The task is to set the biaxial strain in the (100) plane so that the volume per atom of Al2Ru (Fddd) is 13.54 Å³, give or take 0.02 Å³. We use LDA calculations in GPAW. Only the following settings are possible for the runs: -1, -0.5, 0, +0.5 and +1 %.

At 0 %, the first run gives 13.43 Å³.

It is known that stretching a crystal usually gives it more volume. The current value is too low, so the next setting was +1 %. This run gave 13.63 Å³.

The last two runs give a linear estimate of about +0.55 %. The nearest available setting is +0.5 %. It gives 13.53 Å³.

This result is within the tolerance. The search took three runs in total.